Target: a maximum zone-centre phonon frequency without LO shift of 673.09 cm⁻¹, within 20.00 cm⁻¹. Candidates: 9 crystals that contain gallium. Each is calculated in turn with SevenNet-l3i5 in SevenNet. For each candidate, the volume per atom was calculated earlier. The table below collects these values.

```json
[
  {"candidate": "YGaO3", "structure": "P6_3/mmc", "volume per atom (Å³)": 12.806},
  {"candidate": "AlGa2As2P", "structure": "Cm", "volume per atom (Å³)": 22.619},
  {"candidate": "Na2AlGaO4", "structure": "P-3m1", "volume per atom (Å³)": 12.068},
  {"candidate": "CsGaTeSe", "structure": "Pmm2", "volume per atom (Å³)": 40.671},
  {"candidate": "Ga2InSb3", "structure": "Cmc2_1", "volume per atom (Å³)": 31.869},
  {"candidate": "Ga4InSb5", "structure": "Imm2", "volume per atom (Å³)": 30.935},
  {"candidate": "GaIn2SbN2", "structure": "P3m1", "volume per atom (Å³)": 19.238},
  {"candidate": "GaNiCuAg", "structure": "F-43m", "volume per atom (Å³)": 13.719},
  {"candidate": "GaInS3", "structure": "C2/m", "volume per atom (Å³)": 22.181}
]
```

The choice of candidates relies on earlier results for crystals that contain gallium. There, the maximum zone-centre phonon frequency without LO shift mostly falls as the volume per atom rises. Those with a larger volume per atom mostly have a lower maximum zone-centre phonon frequency without LO shift. The search starts with GaInS3. The calculated maximum zone-centre phonon frequency without LO shift is 351.30 cm⁻¹. The last result is too low. A crystal with a smaller volume per atom is next. This is YGaO3, with a volume per atom of 12.806 Å³. It gives 661.18 cm⁻¹. The tolerance is met. This crystal is the result of the search.